Our target is a volume per atom of 21.3 Å³ for Si3Ge (Fmm2), within 0.1 Å³, and the setting to vary is the biaxial strain in the (100) plane. Each run is a Tersoff calculation in LAMMPS 22 Jul 2025. The choice is limited, as the calculations can be carried out only at -2, -1, 0, +1 and +2 %.

A first calculation at 0 % comes out at 21.9 Å³. At this point the value is too high. It is well established that stretching a crystal usually gives it more volume, so -2 % is the sensible next step. It gives 21.3 Å³. That is within the tolerance, so the search stops here.